The aim of this search is to find the biaxial strain in the (001) plane at which the density of Mg2Zn3O5 (Cm) reaches 4.60 g/cm³, within 0.01 g/cm³. The question is answered with r2SCAN calculations in VASP 6.6.1. It should be kept in mind that the runs are restricted to the settings -2.4, -1.2, 0, +1.2 and +2.4 %.

The initial run is made at +2.4 % and gives 4.50 g/cm³. So far the value is too low. Since stretching a crystal usually lowers its density, the next setting should lie on the side that corrects this, and 0 % was chosen. It gave 4.56 g/cm³.

A linear estimate from the last two points puts the target at roughly -1.6 %. The next run is therefore made at -1.2 %, the nearest available setting, and gives 4.60 g/cm³. With this result the target of 4.60 g/cm³ is met within the tolerance, and the search ends.